The goal is a density of 6.677 g/cm³ for WSnO5 (Amm2), within 0.020 g/cm³. The setting varied is the biaxial strain in the (010) plane. Calculations use PBEsol in the unnamed code. Runs are possible only at the following settings: -2, -1, 0, +1 and +2 %.

The first run is at -1 %. It gives 6.582 g/cm³.

The current value is too low. It is known that stretching a crystal usually lowers its density. The search therefore moves to -2 %, which gives 6.673 g/cm³.

The target of 6.677 g/cm³ is reached within the tolerance. The search stops after two runs.